The aim is to find the share of Zn replaced by Cd at which the band gap of MgZn3O4 (Amm2) equals 0.279 eV to within 0.050 eV. Calculations were performed with PBEsol in VASP. Calculations are available only at 0, 33.3, 66.7 and 100 %.

Starting at 0 %, the calculation gives 1.220 eV. A value that is too high at the very end of the range leaves only the settings on one side to be tried, and the search accordingly moved to 66.7 %, where the result was 0.512 eV.

A straight line through the last two runs reaches the target at about 89 %. The nearest available setting is 100 %, which gives 0.287 eV. This value lies within the tolerance of the target, and the search stops here.

The runs are collected below in the order in which they were made.

```
share replaced (%)  band gap (eV)
0                           1.220
66.7                        0.512
100                         0.287
```